Question: at which biaxial strain in the (001) plane does the product of resistivity and mean free path of Cu (fcc) reach 6.450 ×10⁻¹⁶ Ω m², within 0.006 ×10⁻¹⁶ Ω m²? Answered by calculations with PBEsol in Elk. Settings that can be run are limited to -1.6, -0.8, 0, +0.8 and +1.6 %.

At 0 % the first run gives 6.511 ×10⁻¹⁶ Ω m². Result too high, direction unknown from one point. Run at +0.8 % gives 6.539 ×10⁻¹⁶ Ω m². A straight line through the last two runs reaches the target at about -1.74 %. Nearest available setting -1.6 %: 6.452 ×10⁻¹⁶ Ω m². The target was 6.450 ×10⁻¹⁶ Ω m², and this result is within tolerance. Done.